## Finding the share of Mg replaced by Pb that gives CaMgGe (half-Heusler) a target mean nearest-neighbour distance

Runs with PBE in SIESTA 5.4.2 are used to find the share of Mg replaced by Pb at which the mean nearest-neighbour distance of CaMgGe (half-Heusler) equals 2.9641 Å within 0.0050 Å. Calculations are available only at the following settings: 0, 25, 50, 75 and 100 %.

A first calculation at 0 % yields 2.9491 Å. Starting at an extreme setting gave a value below the target. The remaining candidates therefore all lie on one side, and 25 % is tried next. The result is 2.9627 Å. This lies within the tolerance of the target, so the search ends after two runs.